### Adjustment of biaxial strain in the (001) plane to reach a target band gap in InP (zinc blende)

The aim is to determine at which biaxial strain in the (001) plane the band gap of InP (zinc blende) reaches 0.277 eV, within 0.020 eV. This is addressed with calculations at the PBEsol+SOC level in FLEUR. The geometries were not optimized with the present method. They had been relaxed with PBE in advance. Calculations are available only at -2, -1, 0 and +1 %.

The search begins at −2 %, where the result is 0.350 eV. A value that is too high at the very edge of the range leaves only one direction open. Accordingly, 0 % is tried next, with a result of 0.317 eV.

The direction of the last step was correct, but its size was not sufficient. A run further on, at +1 %, yields 0.222 eV. No available setting meets the target. The results for the adjacent settings 0 % and +1 % bracket 0.277 eV, yet both fall outside the tolerance. The nearest result is that of 0 %, namely 0.317 eV, and a straight line between the two results reaches the target at roughly +0.4 %.